This section describes a search for the biaxial strain in its plane that brings the band gap of InSe (single layer) to 1.502 eV, within 0.010 eV. All runs use vdW-DF-cx in VASP 6.6.1. Runs can be carried out at -0.5, 0, +0.5 and +1 % only.

The first run, at 0 %, gives 1.675 eV. The target has been exceeded. A second point is needed to determine the direction, so a run at +0.5 % follows, giving 1.592 eV. On a linear estimate from the last two runs, the target lies near +1.04 %. The closest setting available is +1 %, and the result there is 1.506 eV. The result matches the target within the tolerance, and the workflow stops after three runs.